In this exercise we ask at which strain along [0001] under uniaxial stress the minimum optical phonon frequency of SiO2 (P3_221) reaches 119.24 cm⁻¹, within 0.60 cm⁻¹. We answer it with PBEsol calculations in VASP 6.6.1. Keep in mind that results can be obtained for -2, -1, 0, +1 and +2 % only, so those are the settings we can check.

At 0 %, the first calculation gives 121.33 cm⁻¹. The value is above the target, but a single run does not show the direction. A second run at +1 % gives 119.62 cm⁻¹. This meets the target of 119.24 cm⁻¹ within the tolerance, which took two runs in all.